Which of 10 films with (100) faces has a work function of 4.021 eV, within 0.030 eV? The work function is calculated with PBEsol in GPAW 26.7.0, one candidate at a time. Earlier calculations provide the mean nearest-neighbour distance listed below for each candidate.

\begin{tabular}{lrrr}
\hline
candidate & crystal structure & film & mean nearest-neighbour distance (Å) \\
\hline
NbPSe(100) & Immm & 5.1 Å & 2.4331 \\
WSiGe(100) & C2/m & 12.0 Å & 2.6054 \\
Hf2Al3(100) & Fdd2 & 7.1 Å & 2.7183 \\
CuAu(100) & Pmmn & 8.4 Å & 2.5499 \\
LaRhGe3(100) & I4mm & 8.8 Å & 2.5670 \\
TiSiGe(100) & Fdd2 & 7.3 Å & 2.5125 \\
SrRu2As2(100) & I4/mmm & 8.3 Å & 2.5602 \\
ZnCu2(100) & I4/mmm & 3.9 Å & 2.4871 \\
GaPt2Sb(100) & Pmn2\_1 & 7.6 Å & 2.5118 \\
CuSe2(100) & Pnnm & 12.5 Å & 2.3870 \\
\hline
\end{tabular}

Among films with (100) faces, those with a larger mean nearest-neighbour distance have mostly had a smaller work function in earlier results, and the search uses this.

1. The search starts with CuAu(100), which gives 4.835 eV.
2. Too high. Next is a crystal with a larger mean nearest-neighbour distance: Hf2Al3(100), at 2.7183 Å. It gives 4.004 eV.

After two runs, Hf2Al3(100) meets the target with 4.004 eV.